### Target mean nearest-neighbour distance of ZrS2 (Pca2_1): scan over strain along [100] under uniaxial stress

Calculations with PBEsol in the unnamed plane-wave code were run for ZrS2 (Pca2_1) to find the strain along [100] under uniaxial stress giving a mean nearest-neighbour distance of 2.519 Å, within 0.001 Å. Runs were limited to -1.5, -0.75, 0, +0.75 and +1.5 %, and the answer was sought among these settings only.

A first run was made at +1.5 %. It gave 2.524 Å. Because stretching a crystal usually moves its atoms apart, a value that was too high pointed towards 0 %. The run at 0 % gave 2.514 Å.

The last two runs, joined by a straight line, pointed to about +0.75 %. The next run was therefore made at +0.75 %, the nearest available setting, and gave 2.519 Å. This met the requirement, and no further runs were made.